## Searching films that contain silicon for a given ionisation energy

Among 10 films that contain silicon, the search looks for one with an ionisation energy of 5.66 eV (within 0.10 eV). Each candidate is calculated separately with optB88-vdW in SIESTA. All crystal structures in this set come from an earlier relaxation with PBEsol.

The following table collects the band gap of the candidates, as found in earlier calculations.

```
candidate       crystal structure                   film  band gap (eV)
Mg2SiSnN4(100)                I-4                  4.7 Å           0.88
Si3N4(0001)                P6_3/m                  5.8 Å           2.30
SiGeO4(010)                  Cmmm                  9.2 Å           1.91
Si2Ge2SnC(100)               Imm2                  3.6 Å           0.91
SiO2(110)                       –  9 Å, O at the surface           3.56
Si2GeN4(010)               P2_1/m                  7.4 Å           0.92
ZrSiC2(11-20)                 R3m                  6.6 Å           0.70
Si2GeC(11-20)                P3m1                  3.5 Å           0.25
ZnSiN2(11-20)                 R3m                  7.6 Å           1.33
TiPdSi2(010)               Pmc2_1                  4.8 Å           0.20
```

Within films that contain silicon, previous results show a link between the two properties: a larger band gap mostly means a higher ionisation energy. The next candidate is chosen with this in mind.

Si2Ge2SnC(100) is calculated first, with a result of 4.86 eV. To bring the result up, the search picks a crystal with a larger band gap: ZnSiN2(11-20) (1.33 eV). It gives 5.60 eV. This crystal fits the search, and no further candidates are needed.